### The longitudinal speed of sound across crystals that contain oxygen and the search for a target value

The target is a longitudinal speed of sound of 6.759 km/s, within 0.100 km/s, among 9 crystals that contain oxygen. We evaluate the candidates singly with LDA in SIESTA 5.4.2.

Previous calculations supply the volume per atom for each candidate, listed here.

```
candidate                  volume per atom (Å³)
BaSrW2O8 (I-4)                           14.864
Sr2ZrSnO6 (C2/m)                         13.259
KBa2BrO6 (Fm-3m)                         14.323
IrRuO4 (I4_1md)                          10.155
BaNbO3 (cubic perovskite)                13.307
ZrO2 (I4_1/amd)                          13.979
MgO (rock salt)                           9.174
Ba2BiAsO6 (Fm-3m)                        14.223
CdO (wurtzite)                           15.694
```

Earlier work on crystals that contain oxygen shows the longitudinal speed of sound mostly falling as the volume per atom rises, so candidates with a larger volume per atom are expected to have a lower longitudinal speed of sound.

1. We begin with KBa2BrO6, which gives 5.369 km/s.
2. Since the value lies below the target, we choose a smaller volume per atom and calculate Sr2ZrSnO6 (13.259 Å³), which gives 6.666 km/s.

With this result the search finds its crystal and stops after two runs.